### Lattice parameter a of HfSi3C4 (P3m1) as a function of pressure

The task is to locate the pressure for which the lattice parameter a of HfSi3C4 (P3m1) equals 3.1897 Å, with a tolerance of 0.0020 Å. All runs use SevenNet-l3i5 in SevenNet. Runs can be carried out at 0, 1.5, 3 and 6 GPa, and at no other settings.

Starting at 0 GPa, the calculation returns 3.1981 Å. Given that pressure usually shortens the lattice parameters, and that the present value is too high, the setting 3 GPa follows. Its result is 3.1804 Å.

Drawing a straight line through the two most recent results puts the target near 1.4 GPa. The closest setting that can be used, 1.5 GPa, yields 3.1893 Å. This lies within the tolerance, and the search ends.